In this example, the pressure is sought at which the maximum zone-centre phonon frequency without LO shift of TiAl (P4/mmm) reaches 327.98 cm⁻¹, within 2.00 cm⁻¹. The question is answered by calculations with PBE in CP2K. For this question, the settings at which runs can be carried out are 0, 3, 6 and 9 GPa, and no others.

First, the calculation is run at 9 GPa, giving 342.26 cm⁻¹.

The first run was made at an end of the range, and the value obtained was too high. Only the settings on one side therefore remain, so 3 GPa is tried next. It gives 315.92 cm⁻¹.

If a straight line is drawn through the last two results, the target is reached at about 5.7 GPa. The run is made at the nearest available setting, 6 GPa, and gives 329.14 cm⁻¹.

The required accuracy has been reached, and the search is finished with three runs.

For reference, every run made so far is given below, in order.

```
pressure (GPa)  max. phonon at Γ, no LO shift (cm⁻¹)
9                                             342.26
3                                             315.92
6                                             329.14
```